Adjustment of number of layers to reach a specified band gap for Al2TeSe (R3m)

A target band gap of 2.209 eV for Al2TeSe (R3m), within 0.030 eV, is approached by varying the number of layers, with each run computed using HSE06@PBE in GPAW. The crystal structures had been relaxed beforehand with PBE+D3(BJ). Only the settings 1, 2, 3 and 4 layers were accessible to the calculations.

The first run, at 3 layers, gives 1.716 eV. This falls short of the target, and with only one run available the direction of change is unknown. A run at 1 layer gives 2.202 eV. This result is within the tolerance, so the search was concluded.